### Finding the biaxial strain in the (001) plane that gives ZnCdHgTe3 (Imm2) a target density

Goal: the biaxial strain in the (001) plane at which ZnCdHgTe3 (Imm2) has a density of 6.28 g/cm³, within 0.01 g/cm³. Calculations with PBEsol in SIESTA. Settings other than -3, -1.5, 0, +1.5 and +3 % cannot be run.

First run at 0 %: 6.38 g/cm³.

The value is too high. Since stretching a crystal usually lowers its density, the next setting is +3 %, which gives 6.28 g/cm³.

That meets the target of 6.28 g/cm³ within tolerance after two runs. Search complete.